# Matching a required minimum optical phonon frequency within crystals of space group R3m

Goal: pick, from 11 crystals of space group R3m, a crystal with a minimum optical phonon frequency of 110.9 cm⁻¹ within 3.0 cm⁻¹. The minimum optical phonon frequency comes from PBE runs in the unnamed code, one candidate at a time.

The following table gives the mean nearest-neighbour distance of the candidates, taken from earlier calculations.

| candidate | mean nearest-neighbour distance (Å) |
|---|---|
| Zn3Cd2Te3Se2 | 2.658 |
| Zr2Hf2N3 | 2.264 |
| In4CdAs4Te | 2.692 |
| AlGaSbAs | 2.541 |
| TiTa2NbC4 | 2.214 |
| MgZn2Cd2S5 | 2.422 |
| LuScPt2Bi2 | 2.833 |
| Si2GeN4 | 1.859 |
| Ga2CO | 1.986 |
| InBSbP | 2.209 |
| In2PN | 2.295 |

Earlier results show a trend within crystals of space group R3m. A larger mean nearest-neighbour distance mostly comes with a lower minimum optical phonon frequency, which points to the next candidate. The first candidate is In2PN, with a minimum optical phonon frequency of 61.4 cm⁻¹. The result falls short of the target. We move to a smaller mean nearest-neighbour distance and take Ga2CO (1.986 Å), which yields 112.5 cm⁻¹. That value meets the target, which identifies this crystal and ends the search.